Finding the strain along the line at right angles to a shortest lattice vector under uniaxial stress that gives WTeSe (single layer) a target mean nearest-neighbour distance

At which strain along the line at right angles to a shortest lattice vector under uniaxial stress does the mean nearest-neighbour distance of WTeSe (single layer) reach 2.6022 Å, within 0.0010 Å? You answer this with Stillinger-Weber calculations in LAMMPS. Only the settings -1, 0, +1 and +2 % are available for runs.

Run one uses −1 % and returns 2.5776 Å.
The current value is too low. From physics we know that stretching a crystal usually moves its atoms apart, so 0 % is the sensible next choice. It yields 2.5864 Å.
A straight line through the two latest points meets the target at roughly +1.8 %. At +2 %, the nearest setting, the result is 2.6027 Å.
The value is within the tolerance, and the search ends after three runs.